Calculations with r2SCAN (unnamed code) were used to establish which share of Ge replaced by Sn brings the Young's modulus of SiGe3O8 (P2/m) to 361.68 GPa, with a tolerance of 6.00 GPa. At 0, 33.3, 66.7 and 100 %, and at no other setting, runs could be performed.

The search begins at 0 %, where the result is 408.04 GPa. Here the opening run sat at a limit of the range and came out too high. The search therefore turns to the remaining side, where 66.7 % gives 325.94 GPa.

A straight line through the last two runs reaches the target at about 38 %. The nearest available setting is 33.3 %, which gives 361.90 GPa. This lies within the tolerance, so the search ends here.